### A crystal with a target mean nearest-neighbour distance from a set of crystals of three elements

We screen 11 crystals of three elements for a mean nearest-neighbour distance of 3.05 Å, within 0.04 Å, calculating one candidate after another with PET-OMAD-S in UPET.

For all candidates, the mean atomic mass is known beforehand:

| candidate | structure | mean atomic mass (u) |
|---|---|---|
| AgHgS | Cmcm | 113.5 |
| CsGeI3 | R3m | 117.2 |
| GaIn3Te4 | Pmmm | 115.6 |
| Pb8Te7S | Pmmm | 161.4 |
| KNbS2 | P6_3/mmc | 49.0 |
| In2PN | P3m1 | 68.7 |
| ZrTiN2 | R-3m | 41.8 |
| CoAgO2 | P6_3/mmc | 49.7 |
| W2SiC | P4/mmm | 101.9 |
| CrWO6 | P4mm | 41.5 |
| TiTaAl2 | Pmmm | 70.7 |

For crystals of three elements, earlier results show mean atomic masses and mean nearest-neighbour distances rising together in most cases, and the choice of candidates follows this. First, TiTaAl2 is calculated: 2.78 Å. Too low, so we move to a higher mean atomic mass: W2SiC, with 101.9 u, gives 2.34 Å. The result for W2SiC runs against the rule of thumb and away from the target, showing that more than the mean atomic mass counts. The search goes on. To raise the result, CsGeI3 is chosen for its higher mean atomic mass of 117.2 u. It gives 3.04 Å. With the target of 3.05 Å met within tolerance, this crystal ends the search. In total, three runs were made.